The aim was to find the strain along [11-20] under uniaxial stress at which Al2GaInSe6 (R3) attained a band gap of 0.702 eV within 0.005 eV. Calculations were performed with r2SCAN+D3(BJ) in VASP 6.6.1. The calculations were carried out on structures relaxed with PBEsol. Only the settings -1, 0, +1 and +2 % were available for the calculations.

We started at 0 % and obtained 0.785 eV.

The first value was too high. To find the direction of change, a run at +1 % was added, yielding 0.744 eV.

A straight line through the last two runs reached the target at about +2.0 %. The nearest available setting, +2 %, gave 0.703 eV.

With this value within the tolerance, the search ended.